In search of the right pressure: the volume per atom of TiRu (CsCl type)

At which pressure does the volume per atom of TiRu (CsCl type) reach 13.85 Å³, within 0.02 Å³? Calculations with PBEsol in VASP 6.6.1 are used to answer this question. Within this study, a crystal can be computed at 0, 1.5, 3, 4.5 and 6 GPa only.

At 0 GPa, the starting point, the calculation returns 14.11 Å³. It is well established that pressure lowers the volume per atom. As the current result was too high, the setting 3 GPa was the sensible next choice, and it returned 13.93 Å³. Drawing a straight line through the last two points places the target near 4.3 GPa. The run is made at 4.5 GPa, the nearest possible setting, and returns 13.85 Å³. The value is acceptably close to 13.85 Å³, and no further runs are required.